At which biaxial strain in the (110) plane does BeO (P4_2/mnm) have a minimum direct gap of 10.137 eV? A deviation of up to 0.050 eV is accepted. The search uses r2SCAN0 calculations run in VASP. Each crystal structure was first relaxed with r2SCAN. The present values were calculated afterwards. No runs can be made at settings other than 0, +1.5, +3 and +4.5 %.

A first run at 0 % gives 10.440 eV.

The first run used a setting at one end of the range. Its result was too high. Only settings on one side now remain. The next run uses +3 %. It gives 9.822 eV.

Drawing a straight line through the last two runs puts the target at about +1.5 %. The run is made at +1.5 %, as close as possible. It gives 10.151 eV.

The condition is fulfilled. No further runs are needed.

The table below lists all runs described above, in the order in which they were made.

| strain (%) | minimum direct gap (eV) |
|---|---|
| 0 | 10.440 |
| 3 | 9.822 |
| 1.5 | 10.151 |